**Substitution energy as a selection criterion for aluminium-doped crystals**

From a set of 14 aluminium-doped crystals, a crystal with a substitution energy of -1.7 eV is sought, with a tolerance of 0.1 eV. The substitution energy is computed for one candidate at a time using PBE in VASP.

For all candidates, the distance to the site's neighbours has already been calculated. The values are collected below.

| candidate | crystal structure | defect | mean distance to neighbours (Å) |
|---|---|---|---|
| SiGe2Sn3N8 | Imm2 | Al-doped, cell of 28 atoms | 2.08 |
| ZnGeAsP | R3m | Al-doped, cell of 28 atoms | 2.43 |
| Ga2InN3 | R3 | Al-doped, cell of 24 atoms | 1.91 |
| ZnSnO3 | R-3 | Al-doped, cell of 40 atoms | 1.96 |
| BaLaGaO4 | P2_12_12_1 | Al-doped, cell of 28 atoms | 1.79 |
| SiGeSnN4 | Imma | Al-doped, cell of 28 atoms | 2.02 |
| Si6SnC | R3m | Al-doped, cell of 32 atoms | 2.54 |
| CdPd5Se | P4/mmm | Al-doped, cell of 28 atoms | 2.80 |
| In4AsP3 | R3m | Al-doped, cell of 32 atoms | 2.44 |
| Li2CdPb | Heusler | Al-doped, cell of 32 atoms | 2.95 |
| ZnCd3Te2Se2 | P3m1 | Al-doped, cell of 32 atoms | 2.67 |
| Mg2Zn2TeS3 | Amm2 | Al-doped, cell of 32 atoms | 2.41 |
| TaNbCo4 | F-43m | Al-doped, cell of 24 atoms | 2.40 |
| Hf2TiMoSi4 | Pm | Al-doped, cell of 32 atoms | 2.68 |

For aluminium-doped crystals, previous results indicate that the substitution energy is mostly higher where the distance to the site's neighbours is larger. The next candidate is chosen on this basis.

Starting with Al-doped CdPd5Se, the result obtained is -1.3 eV.

The value lies above the target. The search therefore moves to Al-doped Hf2TiMoSi4, whose distance to the site's neighbours of 2.68 Å is smaller, and obtains 0.5 eV.

The calculation for Al-doped Hf2TiMoSi4 moves the result away from the target. Since this contradicts the rule of thumb, the distance to the site's neighbours cannot be the only relevant factor. The search proceeds with the remaining candidates. Being above the target, this result points to a crystal with a smaller distance to the site's neighbours. Al-doped SiGe2Sn3N8, whose distance to the site's neighbours is 2.08 Å, gives -1.7 eV.

This crystal meets the criterion, and no further candidates need to be examined.